Using PBEsol in GPAW, I look for the share of Zn replaced by Mg at which the mean nearest-neighbour distance of ZnTe (zinc blende) equals 2.792 Å, within 0.008 Å. Keep in mind that the calculations cover just 0, 25, 50, 75 and 100 %. Values in between were not computed.

My first run, at 75 %, gives 2.698 Å. This is too low, and one run does not tell me which way to go. So I make a second run at 25 %, which gives 2.651 Å.

Wrong direction. I therefore try 100 % on the opposite side, which gives 2.787 Å. This meets the target of 2.792 Å within the tolerance, and the search stops.

The following table gathers the runs described above, listed in the order I ran them.

```
share replaced (%)	mean nearest-neighbour distance (Å)
75	2.698
25	2.651
100	2.787
```